Runs at different values of the pressure were performed with r2SCAN in VASP 6.6.1 in order to bring the volume per atom of ZnSiN2 (R3m) to 9.79 Å³, within 0.03 Å³. Only the settings 0, 5, 10 and 15 GPa could be sampled in the runs.

The initial run is performed at 0 GPa and gives 10.48 Å³.

Because pressure lowers the volume per atom, and the current value is too high, the search was moved to 5 GPa. There, 10.22 Å³ was obtained.

The last two runs define a straight line that meets the target near 13.3 GPa. The closest setting that can be used is 15 GPa, which gives 9.79 Å³.

Since the deviation from 9.79 Å³ is within the tolerance, this setting was accepted and the search was terminated after three runs.